Finding a crystal with a chosen Fermi velocity among crystals that contain gallium

A Fermi velocity of 5.4 ×10⁵ m/s, to within 0.3 ×10⁵ m/s, is sought among 16 crystals that contain gallium. Each candidate in turn is calculated with LDA in GPAW 26.7.0. The geometries were taken from an earlier relaxation with PBE.

The mean atomic mass of each candidate is already known and is listed below.

| candidate | mean atomic mass (u) |
|---|---|
| Ga2NiAg (Amm2) | 77 |
| GaInAsN (P3m1) | 68 |
| AlGaCo2 (P4/mmm) | 54 |
| GaCuO2 (P3m1) | 41 |
| Ga2FeAg (Amm2) | 76 |
| Ga2CoAg (Amm2) | 77 |
| GaInSbN (Pmm2) | 80 |
| GaInTeSe (P4/mmm) | 98 |
| GaAlSb2 (Cm) | 85 |
| LiGaTeO (P3m1) | 55 |
| GaIr2Sb (P-6m2) | 144 |
| TiZnGa2 (P4/mmm) | 63 |
| GaAgAu2 (P-6m2) | 143 |
| GaTlBi2 (P4/mmm) | 173 |
| AlGaAsN (P3m1) | 46 |
| GaNiCuPd (F-43m) | 75 |

In earlier results for crystals that contain gallium, a higher Fermi velocity was mostly found where the mean atomic mass was higher. This relation, limited to crystals that contain gallium, is used to select candidates. The search starts with GaCuO2, which gives 1.4 ×10⁵ m/s. This is too low, so the next candidate has a higher mean atomic mass: GaInTeSe, with 98 u. It gives 8.5 ×10⁵ m/s. A linear estimate from the last two results places the target at a mean atomic mass of about 73 u. The nearest remaining candidate is GaNiCuPd, at 75 u, which yields 5.5 ×10⁵ m/s. This crystal matches the target within the tolerance and is the one sought.